This search runs through 11 crystals of space group P-3m1, one MACE-MPA-0+D3(BJ) calculation in MACE at a time, until an elastic constant C12 of 79.4 GPa, within 4.0 GPa, turns up. Earlier work has calculated the volume per atom for all candidates. The table lists them.

```
candidate  volume per atom (Å³)
BaHfSb2O8                17.938
ZrSn3Se8                 25.480
WSeS                     18.946
LaIn2PO6                 14.372
MgH2O2                    7.993
K3TaSb2O9                12.803
Zr2Hf3S10                21.794
GaInTeSe                 29.618
LaScAl2O6                11.751
ZnH2O2                    8.277
SrCa2Te3                 32.759
```

Earlier data on crystals of space group P-3m1 suggest that the volume per atom and the elastic constant C12 move apart: a larger volume per atom mostly comes with a lower elastic constant C12. The choice of candidates follows this.

1. The search starts with LaIn2PO6. Its elastic constant C12 is 130.2 GPa.
2. That is too high, so we pick a crystal with a larger volume per atom: ZrSn3Se8, with 25.480 Å³. It gives 27.5 GPa.
3. A linear estimate places the target at a volume per atom of about 19.867 Å³. The candidate nearest to that is WSeS, at 18.946 Å³, and it gives 36.2 GPa.
4. The result falls short. The next candidate, BaHfSb2O8, has a smaller volume per atom of 17.938 Å³ and yields 81.3 GPa.

That matches the target of 79.4 GPa, and the search ends after four runs.